The aim is to find the number of layers at which Ga2SeS (P3m1) has a band gap of 2.27 eV to within 0.06 eV. Each run is a PBE+D3(BJ) calculation in GPAW. The accessible settings are limited to 1, 2, 3 and 4 layers.

We start at 4 layers and obtain 1.10 eV. Since the first run, at the extreme setting, came out too low, the search can only move in one direction. 3 layers comes next and gives 1.36 eV. The change was in the right direction but too small, so the next run is at 1 layer. It gives 2.24 eV. The value of 2.24 eV at 1 layer is within tolerance, so the search stops after three runs.